Search over biaxial strain in the (001) plane for the target volume per atom of Sr2SnPbO6 (C2/m)

Runs with optB88-vdW in SIESTA determine at which biaxial strain in the (001) plane the volume per atom of Sr2SnPbO6 (C2/m) equals 15.054 Å³, within 0.040 Å³. Only the settings 0, +1.5, +3 and +4.5 % are available for runs.

We start at 0 % and obtain 14.808 Å³. The current result is too low, and stretching a crystal usually gives it more volume. The next run therefore uses +3 % and yields 15.329 Å³. From a linear estimate on the last two points, the target lies at about +1.4 %. The run at the nearest setting, +1.5 %, gives 15.063 Å³. With the result inside the tolerance around the target of 15.054 Å³, the search finishes after three runs.